## Screening crystals of space group R3m for a target transverse speed of sound

The task is to identify, among 10 crystals of space group R3m, a crystal whose transverse speed of sound equals 3.06 km/s within 0.08 km/s. Calculations are performed with PET-OMat-S in UPET 0.3.1 for one candidate at a time.

For every candidate the mean atomic mass is known in advance, and it is given in the table below.

| candidate | mean atomic mass (u) |
|---|---|
| TiNbSiC | 45.2 |
| TaMoN | 97.0 |
| Ti4Co7Si3Ge3 | 53.3 |
| Ga3In4Sb6As | 105.3 |
| ZrHf2N2 | 95.2 |
| Al2CoNi | 42.9 |
| LiInS2 | 46.5 |
| Zr3HfC3N | 62.8 |
| InHgPSe | 106.3 |
| AlGa4P5 | 46.1 |

The choice of candidate follows a trend seen in earlier results for crystals of space group R3m: where the mean atomic mass is higher, the transverse speed of sound is mostly lower.

The search starts with TaMoN, whose transverse speed of sound is calculated to be 2.39 km/s. The result is below the target, so we continue with Zr3HfC3N, a candidate with a lower mean atomic mass (62.8 u), and obtain 4.45 km/s. This is too high, so the next candidate should have a higher mean atomic mass. We choose ZrHf2N2, whose mean atomic mass is 95.2 u, and obtain 3.08 km/s. Since the value falls inside the tolerance, the search ends here with this crystal as the one sought.